The aim is to find, among 9 crystals of space group R3, a crystal whose volume per atom is within 0.2 Å³ of 9.2 Å³. Each candidate is calculated in turn with PBE in VASP.

Known values of mean atomic mass for the candidates are given below.

| candidate | mean atomic mass (u) |
|---|---|
| Fe4Te3S5 | 64 |
| FeNi2PO6 | 30 |
| TiNi4Si3 | 46 |
| LiTi2SbS6 | 42 |
| Ti3InO6 | 35 |
| MnCoSn2O6 | 45 |
| La2LuAlO6 | 58 |
| Na3LiNb4O12 | 32 |
| ScMn2SbO6 | 37 |

Earlier results for crystals of space group R3 show that those with a higher mean atomic mass mostly have a larger volume per atom, which guides the choice. The search begins with LiTi2SbS6, with a volume per atom of 20.3 Å³. The value exceeds the target, so FeNi2PO6, with a lower mean atomic mass of 30 u, comes next and gives 9.1 Å³. It is thus the crystal sought, identified after two runs.